# Which of the crystals that contain selenium has the wanted maximum zone-centre phonon frequency without LO shift

Question: which of 11 crystals that contain selenium has a maximum zone-centre phonon frequency without LO shift of 220.3 cm⁻¹, within 10.0 cm⁻¹? Method: MACE-MPA-0 in MACE, one candidate per run. Earlier calculations give the volume per atom of each candidate. They are listed below.

```
candidate            volume per atom (Å³)
Au4TeSe5 (I4/m)                      22.1
ZnCu2GeSe4 (I-42m)                   22.6
AlInCu2Se4 (P-3m1)                   24.8
Pb2SeS (R-3m)                        28.7
CsSe2O6 (Fd-3m)                      13.9
Mn2BeSeS2 (P3m1)                     19.9
CuGeBiSe (R3m)                       26.7
Zn4TeSe2S (P3m1)                     24.3
SiSnSe4 (Cmmm)                       25.0
Pb5SeS4 (C2/m)                       27.9
Pb6TeSe2S3 (P4/mmm)                  29.8
```

Earlier results for crystals that contain selenium show that a larger volume per atom mostly goes with a lower maximum zone-centre phonon frequency without LO shift. This guides the choice of candidates. The search starts with CsSe2O6. The result is 480.6 cm⁻¹. The result is above the target. The next candidate should have a larger volume per atom. AlInCu2Se4, at 24.8 Å³, gives 327.9 cm⁻¹. Above the target. The search turns to Pb2SeS, whose volume per atom is 28.7 Å³, a larger value. Its result is 179.2 cm⁻¹. By a straight line through the last two results, the target lies at a volume per atom of about 27.6 Å³. Among those not yet calculated, Pb5SeS4 is closest, with 27.9 Å³. Its result is 213.5 cm⁻¹. This crystal is the one sought. The search ends.